Choosing among crystals that contain titanium to match a set formation energy

Using vdW-DF-C09 in SIESTA, we look through 12 crystals that contain titanium one by one for a formation energy of -2.58 eV/atom, within 0.10 eV/atom.

We already have the mean nearest-neighbour distances of all the candidates from earlier work:

| candidate | structure | mean nearest-neighbour distance (Å) |
|---|---|---|
| TiSi | NiAs type | 2.6578 |
| TiGe | NiAs type | 2.6107 |
| Ti5Al2C3 | R-3m | 2.2511 |
| Ti2Ni | antifluorite | 2.4966 |
| TiAlCu6 | Pmm2 | 2.5224 |
| HfTi3N4 | Cmmm | 2.1355 |
| Ba2ZrTiO6 | P4mm | 2.1418 |
| SrTiSnPbO6 | P4/mmm | 2.1486 |
| SrTi2SnO6 | P4/mmm | 2.1122 |
| TiWO4 | Cmmm | 1.9717 |
| TiC | rock salt | 2.1540 |
| ZrTiGe2 | Pmn2_1 | 2.6361 |

Earlier results for crystals that contain titanium show that those with a larger mean nearest-neighbour distance mostly have a higher formation energy, which guides the choice. The first candidate is TiSi, and its formation energy comes out as -0.58 eV/atom. This is above the target, so we move to a crystal with a smaller mean nearest-neighbour distance, namely TiC (2.1540 Å), which gives -1.03 eV/atom. Since the value is too high, a crystal with a smaller mean nearest-neighbour distance comes next. That is TiWO4, at 1.9717 Å, and it yields -2.72 eV/atom. This is below the target, so we move to a crystal with a larger mean nearest-neighbour distance, namely SrTi2SnO6 (2.1122 Å), which gives -3.08 eV/atom. Contrary to the rule of thumb, SrTi2SnO6 takes us further from the target. The mean nearest-neighbour distance evidently does not decide everything, and we carry on. Since the value is too low, a crystal with a larger mean nearest-neighbour distance comes next. That is SrTiSnPbO6, at 2.1486 Å, and it yields -2.53 eV/atom. This is the crystal we were looking for, so the search ends here.